**On the pressure at which FeCu2Sn (Amm2) attains a prescribed mean nearest-neighbour distance**

We seek the pressure at which FeCu2Sn (Amm2) attains a mean nearest-neighbour distance of 2.609 Å, within 0.002 Å, using PBE calculations in VASP. Calculations are, however, available only at 0, 2, 4 and 6 GPa, so the answer must be drawn from these settings alone.

A first calculation at 0 GPa produces 2.612 Å.

It is known that pressure usually brings the atoms closer together. As the result obtained so far is too high, the search moves accordingly to 2 GPa, where the value is 2.603 Å. Although the target of 2.609 Å is bracketed by the results for 0 GPa and 2 GPa, two neighbouring settings, it is not matched within the tolerance by either. The best available is 0 GPa, at 2.612 Å. A linear estimate places the target at about 0.7 GPa.